**Finding the biaxial strain in the (001) plane that gives TiO2 (Pbca) a target effective hole mass**

At what biaxial strain in the (001) plane does the effective hole mass of TiO2 (Pbca) reach 1.53 mₑ, within 0.01 mₑ? We answer this with r2SCAN calculations in VASP. Calculations can only be run at the following settings: -1.5, -0.75, 0, +0.75 and +1.5 %.

Starting at 0 %, we obtain 1.51 mₑ. That is too low, and one run does not show which way to go, so we tried +1.5 % next, which gives 1.58 mₑ. A straight line through the last two runs reaches the target at about +0.43 %. The nearest available setting is +0.75 %, which gives 1.53 mₑ. Close enough to 1.53 mₑ, so the search is complete.

All runs are collected in the following table, in the order in which they were performed.

<table>
<tr><th>strain (%)</th><th>hole mass (mₑ)</th></tr>
<tr><td>0</td><td>1.51</td></tr>
<tr><td>1.5</td><td>1.58</td></tr>
<tr><td>0.75</td><td>1.53</td></tr>
</table>